### Finding the share of Se replaced by Te that gives ZrSe2 (single layer) its wanted lattice parameter a

At which share of Se replaced by Te does the lattice parameter a of ZrSe2 (single layer) reach 3.8281 Å, within 0.0090 Å? Calculations with MACE-MPA-0 in MACE answer this. Only the settings 0, 25, 50, 75 and 100 % are available for a run, and the search stays within them.

A first run at 25 % returns 3.8705 Å. The result lies above the target, and one run leaves the direction open. We therefore calculate at 50 % and find 3.9092 Å. This moves away from the target. We therefore turn to the other side and try 0 %, which yields 3.8325 Å. With this value inside the tolerance, no further run is needed.